# Finding the biaxial strain in the (0001) plane at which AlGaIn2O6 (R3) reaches a wanted density

For AlGaIn2O6 (R3), we ask which biaxial strain in the (0001) plane gives a density of 6.444 g/cm³, with a tolerance of 0.020 g/cm³, and answer it with PBE runs in VASP. Runs can be performed at -4.5, -3, -1.5 and 0 %, but not at any intermediate setting.

The first calculation, at -4.5 %, yields 6.566 g/cm³. Because stretching a crystal usually lowers its density, a value that is too high points toward -1.5 %. That run gives 6.338 g/cm³. The last two runs suggest, on a straight line, a setting of about -2.9 %. We use -3 % and get 6.450 g/cm³. The result falls within the tolerance, and no further runs are needed.